This section traces a search for the pressure at which the band gap of NaSbF6 (Fm-3m) equals 6.27 eV, within 0.02 eV, based on r2SCAN calculations performed in VASP. No settings other than 0, 1.5, 3 and 6 GPa were considered in the runs.

A first calculation at 6 GPa gives a value of 6.42 eV.

With the extreme setting already giving too high a value, the search can only proceed in one direction. The next run therefore uses 3 GPa, and the value it gives is 6.27 eV. The value falls within the tolerance, and the search stops here, having used two runs.